The question addressed is which of 9 crystals that contain gallium has a band gap of 3.846 eV, within 0.100 eV. The band gap is calculated one candidate at a time with r2SCAN in VASP. The crystal structures had been relaxed with PBEsol before these calculations were made.

Each candidate is listed below with its mean atomic mass, which was known beforehand.

```
candidate   structure  mean atomic mass (u)
GaAl3As4        P-43m                 56.29
Al5GaAs6         P31m                 54.51
AlGa4As5         Imm2                 68.05
Sc2AlGaO6       P-6m2                 28.26
GaIn3O6           R-3                 51.02
AlGa2InO6          R3                 37.72
YGa2           P6/mmm                 76.12
Ga2Cd4AgIr        R3m                111.15
Ga4AsPN2           Pm                 51.60
```

The selection is guided by a trend seen in earlier results for crystals that contain gallium: where the mean atomic mass is higher, the band gap is mostly smaller.

A first calculation was made for GaIn3O6, giving 1.996 eV. To bring the result up, a candidate with a lower mean atomic mass is needed. The next calculation is for Sc2AlGaO6, with a mean atomic mass of 28.26 u, and gives 3.839 eV. This is the crystal that was looked for, and no further candidates are examined. In total, two runs were required.